### Ti2SnPbO6 (P4/mmm): determination of the pressure that yields a target lattice parameter c

For Ti2SnPbO6 (P4/mmm), the pressure is varied until the lattice parameter c comes within 0.006 Å of 7.880 Å, with each setting calculated in SIESTA at the PBE level. Runs are restricted to the settings 0, 3, 6 and 9 GPa.

Starting at 6 GPa, the first result is 7.840 Å.

So far the result is too low. It is known that pressure usually shortens the lattice parameters. The search is therefore moved to 0 GPa, and 7.924 Å is obtained.

A straight line through the last two runs reaches the target at about 3.1 GPa. The nearest available setting, 3 GPa, is used next and gives 7.883 Å.

With this result inside the tolerance, the search is complete after three runs.